For In5SbP4 (I-4m2), we need the strain along [001] under uniaxial stress at which its volume per atom comes to 26.958 Å³ within 0.010 Å³. We find it with PBEsol runs in VASP. Only the settings -1.5, -0.75, 0, +0.75 and +1.5 % are available for runs.

At 0 %, the first result is 27.083 Å³. It is known that stretching a crystal usually gives it more volume. As the current value is too high, the search moves to -0.75 % and obtains 27.020 Å³.

Linearly, the last two runs point to about -1.49 %. Running at -1.5 %, the nearest available, yields 26.959 Å³. The target of 26.958 Å³ is thus met within the tolerance after three runs.